## Volume per atom of Sc4Mn7Al (P-3m1) as a function of strain along [11-20] under uniaxial stress

Calculations with r2SCAN in VASP 6.6.1 are used to identify the strain along [11-20] under uniaxial stress that brings the volume per atom of Sc4Mn7Al (P-3m1) to 14.080 Å³, within 0.006 Å³. Only the settings -3, -2, -1 and 0 % are accessible to calculation.

At -3 %, the first run produces a value of 13.964 Å³. It is known that stretching a crystal usually gives it more volume. As the value at this stage is too low, the search proceeds to -2 %, which gives 14.000 Å³. According to a linear estimate from the last two runs, the target lies at about +0.2 %. The calculation is carried out at 0 %, the nearest available setting, and produces 14.082 Å³. With this result the target of 14.080 Å³ is met within the tolerance, and the search is complete.